## Selecting crystals of space group R-3c by their bulk modulus

We looked for a bulk modulus of 85 GPa, within 3 GPa, among 11 crystals of space group R-3c. One candidate at a time was calculated with PBEsol in the unnamed code. The table below lists the volume per atom of each candidate, taken from earlier calculations.

| candidate | volume per atom (Å³) |
|---|---|
| NiAu2Sn3 | 20.5 |
| LiTaO3 | 10.6 |
| Al2S3 | 17.1 |
| CuAg2Sn3 | 21.1 |
| AgAu2Sn3 | 22.5 |
| ScInO3 | 12.2 |
| CuPd2Sn3 | 19.3 |
| Sr3LiAsO6 | 12.9 |
| Cs6Br3ClO | 40.5 |
| LiNbO3 | 10.6 |
| Cu2AgSn3 | 19.7 |

Earlier results for crystals of space group R-3c show that those with a larger volume per atom mostly have a lower bulk modulus. This trend guides the choice of candidates.

The first calculation, for ScInO3, gave 156 GPa. To lower the result, the next candidate needed a larger volume per atom. AgAu2Sn3, with 22.5 Å³, gave 85 GPa. It is therefore the crystal that was looked for. The search required two runs.